This section identifies which of 12 crystals that contain germanium has a density of states near the Fermi level of 0.8 states/eV per atom, within 0.1 states/eV per atom. The density of states near the Fermi level is calculated for one candidate at a time with PBEsol in GPAW 26.7.0.

Earlier calculations give the volume per atom of each candidate, as listed in the following table.

```
candidate   structure  volume per atom (Å³)
NaGe2       CdI2 type                23.321
CdGeP2            R3m                22.756
MnNiPdGe        F-43m                13.148
Ru6SiGe2          P-6                13.851
PdPtGe          I-4m2                16.298
LiLaAg4Ge4       P4mm                20.152
GeTe        NiAs type                26.030
WGe           WC type                15.635
CdGeAs4P2       P-6m2                18.661
ZrHfSiGe         Pmm2                17.973
Re6GeSnC2      P4/mmm                13.593
Ru6SiGe          R-3m                13.501
```

Among crystals that contain germanium, a larger volume per atom has in earlier results mostly gone together with a lower density of states near the Fermi level, and the selection follows this relation.

The first candidate is WGe, with a density of states near the Fermi level of 0.3 states/eV per atom. The value lies below the target. The search therefore moves to Ru6SiGe, with a smaller volume per atom of 13.501 Å³, and obtains 1.2 states/eV per atom. Joining the two latest results by a straight line gives a volume per atom of roughly 14.449 Å³ for the target. Among those left, Ru6SiGe2 (13.851 Å³) is nearest, and its result is 0.8 states/eV per atom. This crystal is therefore the one sought, and the search ends.